This search asks at which strain along [010] under uniaxial stress the mean nearest-neighbour distance of TaNbO5 (P2_1/m) reaches 1.890 Å, within 0.001 Å. PET-OMat-S calculations in UPET answer it. A run is possible at -3.6, -2.4, -1.2 and 0 %, and at no setting in between or beyond.

We start at 0 % and obtain 1.897 Å. The current value is too high, and stretching a crystal usually moves its atoms apart. The search therefore continues with −2.4 %, where it finds 1.890 Å. That matches the target of 1.890 Å within the tolerance, and the search ends after two runs.